### Screening crystals that contain sodium for a target volume per atom

The task is to find, among 12 crystals that contain sodium, one whose volume per atom is 18.28 Å³ within 0.70 Å³. Calculations use MACE-MPA-0+D3(BJ) in MACE, one crystal at a time. Each candidate's mean atomic mass is known beforehand, as listed below.

```
candidate           mean atomic mass (u)
NaLiS2 (P6_3/mmc)                  23.51
Na2NbPO6 (R32)                     26.59
NaNO3 (R-3c)                       17.00
Na2NbBiO6 (Fm-3m)                  44.39
NaSbTe2 (R-3m)                     99.99
NaNbS3 (R3c)                       42.42
NaLi2C3N3O3 (Cm)                   13.58
Na2CO3 (C2/m)                      17.66
NaGa2AgBr8 (Amm2)                  75.79
KNa2AgO2 (I4mm)                    37.49
Na2ZnGeO4 (C222_1)                 31.00
Na2ZnSnSe3S (Cm)                   62.38
```

Earlier results for crystals that contain sodium show that those with a higher mean atomic mass mostly have a larger volume per atom. This guides the choice here. The search starts with Na2NbPO6, which gives 14.14 Å³. Below the target. A higher mean atomic mass is tried with NaNbS3 (42.42 u), which gives 21.31 Å³. A straight line through the last two results puts the target at a mean atomic mass of about 35.73 u. Of those left, KNa2AgO2 comes nearest (37.49 u) and gives 18.22 Å³. This is the crystal the search was for, and no further candidate is checked.